Target: a band gap of 5.553 eV (tolerance 0.020 eV) for SiO2 (P6_222), adjusted through the biaxial strain in the (10-10) plane. Method: PBE+D3(BJ), CP2K. The structures used in these calculations had previously been relaxed with r2SCAN. The computed settings are restricted to -2, -1, 0, +1 and +2 %.

The first run, at −2 %, gives 5.727 eV. A value that is too high at the very end of the range leaves only the settings on one side to be tried, and the search accordingly moved to −1 %, where the result was 5.718 eV. The value approached the target but did not reach it. The next run, at 0 %, yields 5.683 eV. The last step went in the right direction but not far enough, so the next run was made further on, at +1 %. It gives 5.615 eV. A straight line through the last two runs reaches the target at about +1.9 %. The nearest available setting is +2 %, which gives 5.515 eV. Between the adjacent settings +1 % and +2 % the result passes the target of 5.553 eV, but at neither setting is it within the tolerance. The best available setting is +2 % (5.515 eV). Interpolating linearly gives approximately +1.6 %.